Finding the strain along [100] under uniaxial stress that gives GaInS3 (Cmc2_1) a chosen minimum direct gap

At which strain along [100] under uniaxial stress does the minimum direct gap of GaInS3 (Cmc2_1) come to 1.44 eV? The tolerance is 0.01 eV. To answer this, I ran rVV10 calculations in the unnamed plane-wave code. The calculations can only be done at -3, -2, -1 and 0 %.

The first run, at 0 %, gives 1.39 eV.

The first result, taken at the outermost setting, was under the target. The search can only move one way from there, so -1 % followed, giving 1.44 eV. This result is within the tolerance of the target. The search ends here.